## Which pressure brings KYS2 (R-3m) to the target Poisson's ratio?

Here we search for the pressure at which the Poisson's ratio of KYS2 (R-3m) equals 0.2646 to within 0.0020, using PBEsol in Quantum ESPRESSO 7.5. We can only run the calculation at 0, 2, 4 and 6 GPa.

Our first run is at 0 GPa and gives 0.2365. A first run at the outermost setting gave a value that was too low. The only way to go from there is toward the other end, so we tried 4 GPa next and got 0.2655.

That falls within the tolerance, which finishes the search after two runs. An interpolation between the runs suggests that exactly 0.2646 corresponds to about 3.88 GPa.